## Looking among films with (11-20) faces for one with a given ionisation energy

Among 14 films with (11-20) faces, which one reaches an ionisation energy of 6.73 eV, within 0.07 eV? Candidates are calculated one by one with PBE0@PBE in GPAW. For the structures themselves, a prior relaxation with PBEsol was used. Here is the band gap for each candidate, taken from earlier calculations:

```
candidate         crystal structure    film  band gap (eV)
Ga3As2P(11-20)                 P3m1   9.9 Å           2.08
CdSe(11-20)                wurtzite   8.6 Å           3.06
MgZnTe2(11-20)                  R3m   6.6 Å           3.27
AlGa2N3(11-20)                 P3m1   6.3 Å           3.88
Cd2PI(11-20)                   P3m1   4.3 Å           3.75
Al2InAsP2(11-20)               P3m1   4.0 Å           3.41
In2AsP(11-20)                  P3m1   4.2 Å           3.19
LiGaS2(11-20)                  P3m1  15.2 Å           3.21
Ga3AlN4(11-20)                 P3m1   4.7 Å           3.43
AlIn2Sb3(11-20)                P3m1   6.8 Å           1.21
MgGeN2(11-20)                  P3m1  12.8 Å           2.63
K4ZnAs2(11-20)                 R-3m   5.7 Å           1.73
Ba2HF3(11-20)                   R3m   8.7 Å           4.84
NaBiTe2(11-20)                  R3m   7.9 Å           2.21
```

Going by earlier results for films with (11-20) faces, those with a larger band gap mostly have a higher ionisation energy. This guides which one to try.

Starting with Ga3As2P(11-20), the result is 5.81 eV.

The value falls short, so the choice falls on CdSe(11-20), which has a larger band gap of 3.06 eV. It gives 6.78 eV.

It falls within the tolerance, so the crystal has been found.